Setting the mean nearest-neighbour distance of MgZn2SeS2 (P3m1) by means of biaxial strain in the (0001) plane

Runs with PBE in ABINIT 10.8.3 are used to find the biaxial strain in the (0001) plane at which MgZn2SeS2 (P3m1) reaches a mean nearest-neighbour distance of 2.389 Å. A deviation of up to 0.003 Å is accepted. Calculations are available only at -3, -1.5, 0, +1.5 and +3 %.

The first run is at +1.5 %. It gives 2.423 Å.

A result that is too high calls for a change of setting. The change is chosen because stretching a crystal usually moves its atoms apart. 0 % is taken next. It yields 2.407 Å.

A straight line through the last two runs reaches the target at about -1.7 %. The nearest available setting is -1.5 %. It gives 2.391 Å.

This is within the tolerance. The search ends here.

The table below lists all runs described above, in the order in which they were made.

\begin{tabular}{lr}
\hline
strain (\%) & mean nearest-neighbour distance (Å) \\
\hline
1.5 & 2.423 \\
0 & 2.407 \\
-1.5 & 2.391 \\
\hline
\end{tabular}